To find the strain along [010] under uniaxial stress that gives TaAl2Co (Fmmm) a mean nearest-neighbour distance of 2.6504 Å within 0.0040 Å, I ran PBEsol calculations in VASP 6.6.1. The setup allows runs at -1.6, -0.8, 0, +0.8 and +1.6 % and at no other settings.

At 0 %, the first run gives 2.6718 Å. The value so far is too high. Since stretching a crystal usually moves its atoms apart, the next run was −1.6 %, which gave 2.6412 Å. Drawing a straight line through the last two results puts the target near −1.12 %. I ran the nearest setting, −0.8 %, and got 2.6627 Å. Between the neighbouring settings −1.6 % and −0.8 %, the result crosses 2.6504 Å, but neither one is within the tolerance. So no available setting meets the target. The closest result is 2.6412 Å, from −1.6 %. Linear interpolation puts 2.6504 Å at about −1.26 %.